# Mean nearest-neighbour distance of MoSnS4 (P3m1) as a function of pressure

At which pressure does MoSnS4 (P3m1) reach a mean nearest-neighbour distance of 2.4902 Å, to within 0.0020 Å? This is settled by rev-vdW-DF2 calculations run in VASP. Available settings for the runs: 0, 2, 4 and 8 GPa, and no others.

A first run is made at 0 GPa and gives 2.5016 Å. Because pressure usually brings the atoms closer together, a value that is too high means stepping toward 4 GPa. Result: 2.4823 Å. A straight line through the last two runs reaches the target near 2.4 GPa. The nearest available setting is 2 GPa, which gives 2.4914 Å. This meets the tolerance. Search finished.